The question here is which pressure brings the minimum direct gap of GaSb (zinc blende) to 0.504 eV, within 0.020 eV. I ran LDA in CP2K 2026.2 to find it. The available runs cover 1, 2, 3 and 4 GPa and nothing in between.

Starting at 4 GPa, I obtain 0.603 eV.

My first run used a setting at one end of the available range, and the value came out too high. That left only the settings on one side. I ran 2 GPa next, and it gave 0.379 eV.

By a linear estimate from the last two runs, the target lies near 3.1 GPa. I run the closest available setting, 3 GPa, and get 0.494 eV.

That is close enough, so no further runs were needed.